Calculations with PBEsol in the unnamed code, made for one candidate at a time, are used to identify which of 13 crystals of space group I4/m has a Debye temperature of 250 K, within 10 K.

Known from earlier calculations, the mean nearest-neighbour distance of the candidates is as follows.

<table>
<tr><th>candidate</th><th>mean nearest-neighbour distance (Å)</th></tr>
<tr><td>CrNi4</td><td>2.432</td></tr>
<tr><td>Sr5TeSe4</td><td>3.076</td></tr>
<tr><td>Y4HfN5</td><td>2.322</td></tr>
<tr><td>ThAl4C4</td><td>2.059</td></tr>
<tr><td>Hf5Se4</td><td>2.735</td></tr>
<tr><td>TaPt4</td><td>2.761</td></tr>
<tr><td>Cu4W</td><td>2.494</td></tr>
<tr><td>Sr4CaO5</td><td>2.475</td></tr>
<tr><td>CrPd4</td><td>2.706</td></tr>
<tr><td>Ba4CaO5</td><td>2.543</td></tr>
<tr><td>Pt4Mo</td><td>2.730</td></tr>
<tr><td>CrPt4</td><td>2.697</td></tr>
<tr><td>Ti5Se4</td><td>2.582</td></tr>
</table>

For crystals of space group I4/m, earlier results indicate that the Debye temperature is mostly lower where the mean nearest-neighbour distance is larger. This trend guides the choice.

Calculation begins with CrPt4, which gives 335 K.

Since the result exceeds the target, the next candidate is TaPt4, with a larger mean nearest-neighbour distance of 2.761 Å. Its result is 304 K.

Too high a result leads to Sr5TeSe4, a candidate with a larger mean nearest-neighbour distance (3.076 Å). The calculation gives 253 K.

In total three runs were needed to find the crystal that was looked for.